**Selection of a crystal from crystals that contain tantalum by its density of states near the Fermi level**

Among 13 crystals that contain tantalum, one with a density of states near the Fermi level of 0.31 states/eV per atom is sought. The tolerance is 0.01 states/eV per atom. Calculations use PBE in GPAW 26.7.0 and cover one candidate per run. The calculations used structures relaxed earlier with rev-vdW-DF2.

The table lists the known mean atomic mass of each candidate.

```
candidate          mean atomic mass (u)
TaWSe4 (P-6m2)                   113.45
TaMoSnSe6 (P3m1)                  96.60
TaWS4 (P-6m2)                     82.17
TaFeSe4 (P-6m2)                   92.11
TaSnTe2S2 (P-6m2)                103.16
TaMoO4 (Pm)                       56.82
TaMoSe3S (P3m1)                   90.98
TaWTe4 (P-6m2)                   145.86
Ta2Si3GeC4 (P3m1)                 56.68
TaMoTeSe3 (P3m1)                 106.90
TaWTe2Se2 (P-6m2)                129.66
TaSi2C3 (P3m1)                    45.53
TaMoTe4 (P-6m2)                  131.22
```

Among crystals that contain tantalum, a higher mean atomic mass mostly goes with a higher density of states near the Fermi level. Earlier results show this. The search uses it as a guide.

Run 1: TaMoTe4. Result: 0.53 states/eV per atom. Too high. The next pick is TaMoO4, whose mean atomic mass is lower, at 56.82 u. It gives 0.31 states/eV per atom. The condition is fulfilled by this crystal. No further candidates are examined.